# Identifying a crystal with a prescribed volume per atom among crystals that contain magnesium

We searched among 15 crystals that contain magnesium for one with a volume per atom of 13.8 Å³, within 0.7 Å³, calculating the volume per atom with PBE in VASP 6.6.1 for one candidate at a time. The known values of the mean atomic mass for the candidates are collected in the following table.

```
candidate  structure  mean atomic mass (u)
Mg3SnN2       I4/mmm                  36.6
Mg3PbAs        Pm-3m                  71.0
Mg3Zn2O         Cmmm                  36.6
Mg2ZnS3        P-4m2                  35.0
MgScI2        P4/mmm                  80.8
Mg3Re2         Pm-3m                  89.1
MgTi2N          Cmmm                  33.5
MgGe5N          Amm2                  57.4
Mg3TiN         Pm-3m                  27.0
SmMg3Al        Pm-3m                  50.1
MgH2          rutile                   8.8
CaMg2As6       Fm-3m                  59.8
MgSi2N2         C2/m                  21.7
Mg2Ti3O3      P6/mmm                  30.0
Mg3TiN3     P6_3/mmc                  23.3
```

Among crystals that contain magnesium, earlier results indicate that a higher mean atomic mass is mostly accompanied by a larger volume per atom. This relation was used to select the next candidate. The first candidate, MgScI2, gives a volume per atom of 30.1 Å³. As the value lies above the target, the search continued with MgTi2N, which has a lower mean atomic mass of 33.5 u and gives 15.1 Å³. A straight line through the last two results puts the target at a mean atomic mass of about 29.4 u. Of those left, Mg2Ti3O3 comes nearest (30.0 u), and it gives 15.7 Å³. The result for Mg2Ti3O3 did not follow the expected trend and moved away from the target, a reminder that the mean atomic mass is not all that matters. The search went on from there. As the value lies above the target, the search continued with Mg3TiN, which has a lower mean atomic mass of 27.0 u and gives 16.6 Å³. Against the rule of thumb, Mg3TiN yields a value further from the target, so the mean atomic mass alone cannot account for the trend. We continued with the candidates still left. As the value lies above the target, the search continued with MgSi2N2, which has a lower mean atomic mass of 21.7 u and gives 13.9 Å³. With agreement within the tolerance, this crystal is the one sought, found after five runs.